### Finding a wanted band gap among crystals of three elements

This search asks which of 14 crystals of three elements has a band gap of 4.8 eV to within 0.2 eV. Candidates are calculated one by one with PBE0+D3(BJ), using the unnamed plane-wave code. We took the structures as relaxed with PBE and did not relax them again. Below, each candidate is shown with its mean atomic mass, which is known beforehand.

```
candidate                  mean atomic mass (u)
LaAlO3 (cubic perovskite)                    43
Cd5SeS4 (R3m)                                77
BaZrO3 (cubic perovskite)                    55
InCuSe2 (I-42d)                              84
ZnHgO2 (P3m1)                                74
Al7As6P (R3m)                                48
ZnSnO3 (C2/m)                                46
SrZrO3 (cubic perovskite)                    45
MgZnO2 (R-3m)                                30
Ga3InSb4 (R3m)                              101
Ga3InAs4 (R3m)                               78
SiGeO4 (P2_1/c)                              27
AlCuSe2 (I-42d)                              62
KInSe2 (I-42d)                               78
```

In earlier results for crystals of three elements, a higher mean atomic mass usually came with a smaller band gap. The search makes use of this.

1. Our first choice is Ga3InAs4, with a result of 1.1 eV.
2. That falls short. A crystal with a lower mean atomic mass is next, namely SiGeO4 at 27 u, giving 5.4 eV.
3. Linear estimation from the last two results points to a mean atomic mass of about 34 u. Next is MgZnO2, closest at 30 u, giving 4.9 eV.

So this is the crystal that matches the target of 4.8 eV, and the search ends.